Target: mean nearest-neighbour distance of ZrHf2Ti2N5 (Imm2) equal to 2.1977 Å (tolerance 0.0010 Å). Varied: biaxial strain in the (001) plane. Method: vdW-DF-cx, SIESTA. Runs exist for 0, +1, +2 and +3 % only. Other settings are not covered.

A first calculation at +1 % gives 2.1862 Å. Value so far: too low. Physically, stretching a crystal usually moves its atoms apart. The search therefore moves to +2 %, with the result 2.1922 Å. A linear estimate based on the last two runs gives +2.9 %. The closest available setting is +3 %. It yields 2.1975 Å. This value meets the target within the tolerance, and the search is finished after three runs.